The aim is to find the share of Ga replaced by Al at which the formation energy of Ga4Sb3P (P-43m) reaches -0.26 eV/atom, within 0.01 eV/atom, using HSE06 calculations in VASP. Runs are possible only at the following settings: 0, 25, 50, 75 and 100 %.

At 50 %, the first result is -0.30 eV/atom.

As the value is below the target and the direction is not yet known, a run at 0 % follows. The result is -0.26 eV/atom. With this result inside the tolerance, no further runs are needed.